# Strain along [11-20] under uniaxial stress required for a target volume per atom in MnS (NiAs type)

The question is which strain along [11-20] under uniaxial stress brings the volume per atom of MnS (NiAs type) to 16.20 Å³, with a tolerance of 0.01 Å³. It is answered with PBE calculations in SIESTA. Results can be obtained for -2.4, -1.6, -0.8 and 0 %, and for no setting in between or beyond.

A first run at 0 % yields 16.44 Å³. The value so far is too high. Since stretching a crystal usually gives it more volume, the next setting is -0.8 %, which gives 16.36 Å³.

From a straight line through the two latest points, the target lies at about -2.40 %. At -2.4 %, the nearest setting, the result is 16.20 Å³. This meets the target: at -2.4 %, the result is 16.20 Å³, after three runs in total.